# Search among crystals of space group R3m that contain selenium for a given elastic constant C12

Among 14 crystals of space group R3m that contain selenium, a crystal with an elastic constant C12 of 37.5 GPa ± 1.0 GPa is sought. Candidates are calculated one by one with PBEsol in the unnamed code.

The mean nearest-neighbour distance of each candidate, known from earlier calculations, is listed below.

```
candidate    mean nearest-neighbour distance (Å)
SnPb3Te2Se2                                3.073
Mg4CdSe2S3                                 2.475
Zn2Cd2SeS3                                 2.417
ZnBe3SeS3                                  2.146
Hg5Te2Se3                                  2.684
ZnCd4Te3Se2                                2.645
Be3CdSeS3                                  2.168
Cd5Se4S                                    2.598
SnPbSeS                                    2.915
Mg2Be2TeSe3                                2.373
Tl3BiSe3                                   2.866
Hg5Se4S                                    2.621
MgPb3Te2Se2                                3.004
Zn2TeSe                                    2.487
```

Earlier results for crystals of space group R3m that contain selenium show that those with a larger mean nearest-neighbour distance mostly have a lower elastic constant C12. This guides the choice of candidates. Starting with SnPb3Te2Se2 gives 23.6 GPa. The value is below the target. The next candidate, Hg5Te2Se3, has a smaller mean nearest-neighbour distance (2.684 Å) and gives 37.1 GPa. This meets the target within the tolerance, and the search among the crystals ends here.